# Reaching a target electron affinity in V2O5 (single layer) by adjusting the strain along a shortest lattice vector under uniaxial stress

The target is an electron affinity of 6.232 eV for V2O5 (single layer), with a tolerance of 0.004 eV. Runs with HSE06 in the unnamed plane-wave code are made at different values of the strain along a shortest lattice vector under uniaxial stress until it is met. The crystal structures were relaxed beforehand with PBE. Runs can be carried out at -1.5, 0, +1.5 and +3 %, and at no other setting.

Starting at -1.5 %, the calculation returns 6.197 eV.
The opening run, at an outermost setting, returned a value below the target. All remaining candidates lie on one side of it. The search continues with 0 %, which gives 6.234 eV.
With this value the target is reached within the tolerance. The search is complete.